**Density of states near the Fermi level of TiW (P2_1/m) as a function of thickness of a film with (001) faces**

This section describes a search for the thickness of a film with (001) faces that brings the density of states near the Fermi level of TiW (P2_1/m) to 1.34 states/eV per atom, within a tolerance of 0.02 states/eV per atom. All runs used PBEsol in VASP 6.6.1. The setting can take only the values 5.1, 10.3, 15.4 and 20.5 Å, and no other values were available for the calculations.

Starting at 20.5 Å, we obtain 1.28 states/eV per atom. Because the first run was made at an extreme setting and its value came out too low, the search can move in one direction only. With 10.3 Å, the result is 1.40 states/eV per atom. The values at 10.3 Å and 20.5 Å lie on either side of the target, so we tried 15.4 Å, which lies between them, and obtained 1.34 states/eV per atom. This is within the tolerance of the target, and the search ends here.